A search through crystals that contain yttrium for a specific band gap

We have 10 crystals that contain yttrium and want the one whose band gap is 4.472 eV, give or take 0.200 eV. Each candidate is calculated separately with PBEsol in FLEUR. The crystal structures were relaxed beforehand with r2SCAN, not with the method used for these values.

Here are the candidates with their mean atomic mass, which is known beforehand.

| candidate | mean atomic mass (u) |
|---|---|
| YScN2 (R-3m) | 40.5 |
| Y3Zn2Cu (P4/mmm) | 76.8 |
| Y2Sc3InN6 (C2/m) | 42.6 |
| NaYO2 (R-3m) | 36.0 |
| YSc2InN4 (Pmm2) | 43.7 |
| YScO3 (P2_1/m) | 36.4 |
| YTaO4 (P-4m2) | 55.6 |
| Y6Al2O (Fm-3m) | 67.0 |
| Y2Pd2Pb (P4/mbm) | 119.6 |
| YAs (CsCl type) | 81.9 |

For crystals that contain yttrium, previous results suggest that the mean atomic mass and the band gap tend to move in opposite directions. So a candidate with a higher mean atomic mass is likely to have a smaller band gap.

I started with YSc2InN4, which gives 0.683 eV.

Too low. A lower mean atomic mass should help, so NaYO2 is next, with a mean atomic mass of 36.0 u, and it gives 4.333 eV.

So this crystal is the one, found after two runs.